We want to find, among 9 crystals that contain strontium, a crystal whose volume per atom is 14.610 Å³, allowing 0.900 Å³. The volume per atom is calculated for one candidate after another with r2SCAN in the unnamed code. The mean atomic mass is already known for each candidate, as listed below.

```
candidate            mean atomic mass (u)
SrHf2SnO6 (Amm2)                     65.9
Sr3HfTi2O9 (P4/mmm)                  45.4
SrSn2PbO6 (Fm-3m)                    62.8
SrCuAgGe2 (I-4m2)                    80.9
SrGa2Ge2O8 (P-3)                     38.5
CsSrBr3 (Pnma)                       92.0
SrGe2PbO6 (P4/mmm)                   53.6
SrCdSn2P4 (I-4)                      70.2
Sr2AgPt (R3m)                       119.5
```

For crystals that contain strontium, earlier results suggest that where the mean atomic mass is higher, the volume per atom is mostly larger as well. That points us toward the next candidate.

The first candidate is SrCdSn2P4, and its volume per atom comes out as 28.049 Å³. Too high. The next candidate, SrGa2Ge2O8, has a lower mean atomic mass of 38.5 u and gives 15.183 Å³. That matches the target of 14.610 Å³, so this crystal is the one sought.